## Crystals of three elements: finding a crystal by its minimum direct gap

The question: which of 13 crystals of three elements has a minimum direct gap of 2.739 eV, within 0.200 eV? The minimum direct gap is calculated with PW91 in SIESTA, for one candidate at a time. The structures were relaxed beforehand with PBE.

The table below gives the known mean atomic mass of each candidate.

```
candidate	structure	mean atomic mass (u)
ZrSiO4	F-43m	30.55
La4Ti3O12	R-3	46.91
ZnSiN2	R3m	30.37
SrGeO3	R32	41.65
TiSiO4	F-43m	23.32
Ge2N2O	Cmc2_1	37.85
LiGaO2	Pna2_1	27.17
NaLiC2	C2	13.49
GeSnO4	Cmmm	42.56
MgIn2Se4	spinel	81.40
LuInO3	I4/mcm	67.56
HfPtSi	half-Heusler	133.89
AlAsO3	R3m	29.98
```

Among crystals of three elements, a higher mean atomic mass mostly goes with a smaller minimum direct gap. We use this to choose the next candidate.

1. SrGeO3 comes first. Its minimum direct gap is 1.464 eV.
2. The result is below the target. We move to TiSiO4, with a lower mean atomic mass of 23.32 u. Its result is 4.195 eV.
3. A straight line through the last two results puts the target at a mean atomic mass of about 33.09 u. Of the candidates left, ZrSiO4 comes nearest, at 30.55 u, and it gave 5.169 eV.
4. ZrSiO4 does not follow the rule of thumb. Its result is further from the target. Other things besides the mean atomic mass matter, so we press on. A higher mean atomic mass should bring the value down. So we try Ge2N2O, at 37.85 u. The result is 2.620 eV.

That is the crystal we wanted. It took four runs.